I look among 9 films that contain zirconium for one with a density of states near the Fermi level of 0.769 states/eV per atom, to within 0.030 states/eV per atom. Each candidate is calculated in turn with PBEsol in VASP.

The mean nearest-neighbour distance of every candidate is known from earlier calculations. I list them here.

| candidate | crystal structure | film | mean nearest-neighbour distance (Å) |
|---|---|---|---|
| Zr2Hf3TiN6(100) | C2/m | 4.7 Å | 2.14 |
| Zr2CuPt(110) | – | 9 Å, Cu at the surface | 2.70 |
| ZrHfNbN3(110) | I4mm | 8.9 Å | 2.17 |
| ZrRuSi2(010) | Pmc2_1 | 14.1 Å | 2.49 |
| GdZr2P3(001) | – | 8 Å, Zr at the surface | 2.64 |
| ZrTaC2(11-20) | R-3m | 8.0 Å | 2.17 |
| ZrVC2(11-20) | R-3m | 9.3 Å | 2.05 |
| ZrHfTi6(0001) | – | 9 Å, Zr at the surface | 2.75 |
| ZrTiCo2(110) | – | 8 Å, Zr at the surface | 2.47 |

Earlier results for films that contain zirconium show that those with a larger mean nearest-neighbour distance mostly have a higher density of states near the Fermi level. I use this to choose the next candidate. First candidate: ZrHfNbN3(110). Its density of states near the Fermi level comes out as 0.354 states/eV per atom. That is below the target. I move to a larger mean nearest-neighbour distance and take ZrTiCo2(110) (2.47 Å), which gives 0.780 states/eV per atom. That is the one. I stop here.